Screening crystals that contain arsenic by estimated Vickers hardness

This search looked for an estimated Vickers hardness of 6.29 GPa, within 0.10 GPa, among 12 crystals that contain arsenic. The estimated Vickers hardness was computed candidate by candidate with MACE-MPA-0 in MACE. The table below records the volume per atom of each candidate, taken from earlier calculations.

```
candidate	structure	volume per atom (Å³)
Al8SbAs4PN2	Fmm2	19.62
Ga3SbAsP	P3m1	24.61
Al4B4Sb5As3	P3m1	21.74
GaIn5Sb3As3	Cm	31.88
Ga4In4As5P3	P3m1	25.67
GaIn5As5P	Cm	28.20
AlGa2AsP2	P3m1	21.69
Al2B3As5	C2	17.33
Al2Ga4SbAs5	P3m1	24.53
Ga2In2AsP3	Cmm2	24.42
GaBAsP	R3m	17.21
Al6As3PN2	P31m	17.58
```

For crystals that contain arsenic, earlier results indicated that the estimated Vickers hardness was mostly lower when the volume per atom was larger. Candidates were picked on that basis.

1. First, Ga4In4As5P3 was calculated. Its estimated Vickers hardness came out as 4.07 GPa.
2. Since the value fell short of the target, GaBAsP was chosen for its smaller volume per atom of 17.21 Å³. Its result was 7.24 GPa.
3. The last two results, joined by a straight line, pointed to a volume per atom of about 19.75 Å³. Among the remaining crystals, Al8SbAs4PN2 was closest at 19.62 Å³, giving 4.58 GPa.
4. From the last two points, a straight line gave about 18.07 Å³ for the volume per atom at the target. Al6As3PN2, with 17.58 Å³, was nearest among those left and gave 5.31 GPa.
5. The result lay below the target. The next candidate, Al2B3As5, had a smaller volume per atom (17.33 Å³) and gave 6.26 GPa.

This was the crystal sought, and the search for 6.29 GPa ended after five runs.